The aim here is to find the biaxial strain in the (0001) plane at which Ga3SbP2 (P3m1) has a density of 4.82 g/cm³, within 0.01 g/cm³, using r2SCAN calculations in VASP. Runs are possible at -3, -2, -1 and 0 % and at no other setting.

Starting at 0 % gives a value of 4.74 g/cm³.
Because stretching a crystal usually lowers its density and the current value is too low, the workflow selects −2 % as the next setting. It returns 4.89 g/cm³.
A linear estimate from the last two results puts the target at roughly −1.1 %, so the next run is at −1 %. It gives 4.82 g/cm³.
The result is close enough to 4.82 g/cm³, and the search stops here after three runs.